We seek a crystal among 14 crystals that contain iron with a density of 6.359 g/cm³, within 0.300 g/cm³. The density is computed for one candidate at a time. The calculations use MACE-MPA-0 in MACE 0.3.16.

Below, each candidate appears with its known mean atomic mass.

\begin{tabular}{lr}
\hline
candidate & mean atomic mass (u) \\
\hline
Fe9AuSn2 (Cmmm) & 78.08 \\
FeCo2Ni5 (Pm) & 58.40 \\
FeSbO3 (R3c) & 45.12 \\
Fe3Co2Pt (P-3m1) & 80.08 \\
GaFe4Os2Sn (Amm2) & 99.03 \\
Fe2Ni3Pt3 (P4mm) & 109.13 \\
Fe2TeSe (P-6m2) & 79.57 \\
ZrFe6Si6 (P6/mmm) & 45.75 \\
MnFeNi5Pt (P4/mmm) & 74.92 \\
FeCu2SnSe4 (Fmm2) & 77.19 \\
Fe7Ni (Im-3m) & 56.20 \\
Fe3Co2Ni7 (Pmm2) & 58.02 \\
Fe2CoNi (P3m1) & 57.33 \\
Sc2Ga4FeGe2 (I4/mmm) & 63.32 \\
\hline
\end{tabular}

For crystals that contain iron, mean atomic masses and densities mostly rise together in earlier results. So a higher mean atomic mass points to a higher density. The choice follows this rule.

The search begins with Fe2Ni3Pt3. It gives 13.700 g/cm³. This is too high. So a crystal with a lower mean atomic mass comes next. That is Fe7Ni, with a mean atomic mass of 56.20 u. It gives 7.895 g/cm³. Too high. The next candidate needs a lower mean atomic mass. We take FeSbO3, at 45.12 u. The result is 5.408 g/cm³. A straight line through the last two results puts the target at a mean atomic mass of about 49.36 u. Among those left, ZrFe6Si6 comes nearest, at 45.75 u. It gives 6.209 g/cm³. That is the crystal we wanted. The search took four runs.